### Locating a target formation energy among crystals of space group Immm

To find a crystal among 14 crystals of space group Immm whose formation energy is −1.6618 eV/atom, within 0.1000 eV/atom, we run PBEsol calculations in Quantum ESPRESSO 7.5 for one candidate at a time.

We begin from the mean nearest-neighbour distance of each candidate, known from earlier calculations and shown in the table below.

| candidate | mean nearest-neighbour distance (Å) |
|---|---|
| Zr2HfNb2N5 | 2.215 |
| Ca2ZnF6 | 2.222 |
| PtGe2Te3 | 2.804 |
| VPd2 | 2.663 |
| Ir3WO8 | 1.962 |
| Y3AsP2 | 2.805 |
| MnFe2Co | 2.417 |
| Li2PdO2 | 1.949 |
| Mg3Zn2S5 | 2.528 |
| TaVSi2 | 2.503 |
| Li2PdS2 | 2.356 |
| Ca2CuO3 | 2.034 |
| Sr2PdO3 | 2.157 |
| Na2LiF3 | 2.162 |

Earlier results help here. Among crystals of space group Immm, those whose mean nearest-neighbour distance is larger mostly have a formation energy that is higher, and this guides the choice.

The search opens with Na2LiF3, whose formation energy is −2.7434 eV/atom.

The result is too low. Following the rule of thumb, we pick TaVSi2, which has a larger mean nearest-neighbour distance of 2.503 Å, and obtain −0.3231 eV/atom.

Joining the two most recent results by a straight line, the target should lie at a mean nearest-neighbour distance of roughly 2.314 Å. We therefore try Li2PdS2 (2.356 Å) and obtain −0.8945 eV/atom.

The value lies above the target, so the next candidate should have a smaller mean nearest-neighbour distance. We choose Zr2HfNb2N5 (2.215 Å) and obtain −1.6634 eV/atom.

With −1.6634 eV/atom, Zr2HfNb2N5 reaches the target of −1.6618 eV/atom, and we stop after four runs.